Calculations with PW91 in FLEUR MaX-R8.1 were used to establish the biaxial strain in the (001) plane at which CaF2 (fluorite) attained a minimum direct gap of 7.44 eV, with a tolerance of 0.01 eV. Before the properties were calculated, each structure had been relaxed at the PBE level. The grid of settings comprised -1, -0.5, 0, +0.5 and +1 % only.

The initial setting was 0 %, giving 7.42 eV.
The value was too low. To establish which way to proceed, a second run was carried out at +0.5 %, with the result 7.34 eV.
The change was in the wrong direction. Moving to the other side, to -1 %, gave 7.47 eV.
From the last two points, a linear estimate put the target at roughly -0.65 %. The closest setting, -0.5 %, was used next and gave 7.44 eV.
This was within the tolerance, and the search ended.